Among 15 crystals of space group Fm-3m, I searched for one with a density within 0.3 g/cm³ of 6.0 g/cm³, calculating the candidates one at a time with MACE-MPA-0 in MACE 0.3.16. Below, each candidate is listed with its known mean atomic mass.

```
candidate	mean atomic mass (u)
MgIrPb2O6	72.69
Fe3Pb	93.68
Sr2NbAlO6	39.11
NaLaZr2O6	44.03
Sr2ScRuO6	41.73
KSn2BiO6	58.15
K3CoF6	29.02
Sr2ZrPbO6	56.97
KW3	147.65
Ba2ScNbSe6	88.63
TaNb3	114.92
TaAlPb2O6	71.83
Sr2FeH6	26.35
BaTi2SnO6	44.78
Sr2TiSnO6	43.78
```

Among crystals of space group Fm-3m, earlier results show that those with a higher mean atomic mass mostly have a higher density. I used this to guide the choice.

A first run for KW3 gives 13.7 g/cm³.

The result lies above the target, so the next candidate was KSn2BiO6, with a lower mean atomic mass of 58.15 u. Its result is 7.2 g/cm³.

A straight line through the last two results puts the target at a mean atomic mass of about 41.63 u. Of the remaining candidates, Sr2ScRuO6 comes closest (41.73 u), and it gives 5.3 g/cm³.

The linear estimate from the last two results is a mean atomic mass of about 47.78 u. Among the remaining crystals, BaTi2SnO6 with 44.78 u is nearest, and its result is 5.9 g/cm³.

I therefore take this crystal as the answer to the search, after four runs in total.